We want the minimum direct gap of AlN (zinc blende) to come to 5.21 eV, within 0.03 eV, and ask which biaxial strain in the (111) plane achieves this. The answer comes from G0W0@PBEsol calculations in VASP. The crystal structures used here had been relaxed beforehand with PBEsol. Only the settings 0, +0.75, +1.5 and +2.25 % are open to calculation, and no values in between can be tried.

The first run, at 0 %, gives 5.76 eV. Starting at an end of the range gave a value that was too high. That leaves a single direction to search in, and the next choice is +1.5 %. It yields 5.39 eV. The last two points, joined by a straight line, reach the target at about +2.23 %. At +2.25 %, the nearest setting, the result is 5.20 eV. This is within the tolerance, and the search ends here after three runs.